**The work function of films that contain silicon: a search for a target value**

Among 10 films that contain silicon, which one has a work function of 3.05 eV, within 0.07 eV? To answer this, we calculate the work function with PBEsol in VASP 6.6.1, one candidate after another. For each candidate, the mean nearest-neighbour distance has already been calculated. We collect these values here.

```
candidate       crystal structure    film  mean nearest-neighbour distance (Å)
PdSi(010)                    Pnma   3.5 Å                               2.3275
LaNi2Si2(100)              I4/mmm   6.1 Å                               2.4083
WMoSi2Ge2(110)               C2/m   9.0 Å                               2.5704
LaSi(001)                    Pnma   9.0 Å                               2.7596
Pt2Si3(0001)             P6_3/mmc  12.0 Å                               2.4256
Ti2SiGe(010)                 Cmmm   4.3 Å                               2.6098
NiSi(100)                    Pmmn   7.4 Å                               2.2965
HfTiSiC(100)               Pmn2_1   7.6 Å                               2.1171
TiIrSi2(001)               P2_1/m  12.0 Å                               2.4065
BaSi(100)                    Cmcm   7.4 Å                               2.8725
```

Earlier results suggest a rule that holds for films that contain silicon. Where the mean nearest-neighbour distance is larger, the work function is mostly smaller. We follow this rule in choosing candidates. The first candidate is TiIrSi2(001). Its work function comes out as 4.96 eV. The result lies above the target. We therefore turn to a crystal with a larger mean nearest-neighbour distance: BaSi(100), at 2.8725 Å. Its value is 3.09 eV. The result matches the target of 3.05 eV. This crystal is the one sought.